This experiment determines, with r2SCAN in the unnamed plane-wave code, the pressure at which TiCoSb (half-Heusler) has a maximum zone-centre phonon frequency without LO shift within 0.9 cm⁻¹ of 273.8 cm⁻¹. No setting other than 0, 2, 4 and 6 GPa can be used in the runs.

Starting at 0 GPa, the calculation yields 261.1 cm⁻¹. Since the result at the extreme setting was already too low, the search continues on the one remaining side with 2 GPa, which gives 267.5 cm⁻¹. A straight line through the last two runs reaches the target at about 4.0 GPa. The nearest available setting is 4 GPa, which gives 273.7 cm⁻¹. The value is within the tolerance, which ends the search after three runs.